## Screening crystals that contain germanium for a chosen minimum direct gap

We seek a crystal among 11 crystals that contain germanium with a minimum direct gap of 3.0 eV, within 0.1 eV. The minimum direct gap is computed for one candidate at a time. The calculations use WC in SIESTA. All structures had been relaxed with r2SCAN before this step. The table below lists the known mean atomic mass of each candidate.

```
candidate        structure  mean atomic mass (u)
SiGe2Sn3N8              Pm                 45.82
GeC               wurtzite                 42.32
GeC            zinc blende                 42.32
HfGa4Si2GeO14           Cm                 36.83
SiGe                    Cm                 50.36
GeN2                  Pa-3                 33.55
Na2GeO3             Cmc2_1                 27.77
ScGe3H3O6              R3m                 27.84
ZrGeO4              I4_1/a                 37.98
Li8GeSnO8             Amm2                 20.83
Ge2TeSe                 Cm                 87.96
```

We limit the rule to crystals that contain germanium. For these, earlier results show that a higher mean atomic mass mostly means a smaller minimum direct gap. The next candidate is chosen accordingly.

The search begins with Na2GeO3. It gives 3.4 eV.

This is too high. So a crystal with a higher mean atomic mass comes next. That is GeN2, with a mean atomic mass of 33.55 u. It gives 3.0 eV.

This crystal is the one we were looking for. The search ends.